**Worked example: choosing from crystals that contain carbon by Debye temperature**

Which of 11 crystals that contain carbon has a Debye temperature of 645 K, to within 20 K? The Debye temperature is calculated with WC in SIESTA 5.4.2, one candidate at a time.

We begin with the volume per atom of each candidate, known from previous calculations and set out below.

```
candidate	structure	volume per atom (Å³)
SiC	wurtzite	10.492
TiC	rock salt	9.984
CaAl2C2	P2/m	14.578
Si7C	P-43m	17.407
SiC7	P-43m	6.951
NbC	rock salt	11.123
ZrTaC2	P4/mmm	11.809
SiC	zinc blende	10.521
Hf2CN	P4/mmm	11.857
HfC	rock salt	12.274
ZrC	rock salt	12.821
```

Among crystals that contain carbon, a larger volume per atom has mostly gone with a lower Debye temperature in earlier results, and this guides which candidate to try. Starting with TiC, the calculation gives 948 K. The result is above the target. The next candidate should have a larger volume per atom, and Hf2CN, at 11.857 Å³, gives 560 K. The straight line through the last pair of results reaches the target at a volume per atom of about 11.447 Å³. We therefore take NbC, whose volume per atom is 11.123 Å³, and find 770 K. Drawing a straight line through the two most recent results, we expect the target near a volume per atom of 11.560 Å³. The closest remaining candidate is ZrTaC2, at 11.809 Å³, which yields 650 K. So this is the crystal we were seeking, and no further candidates need be examined.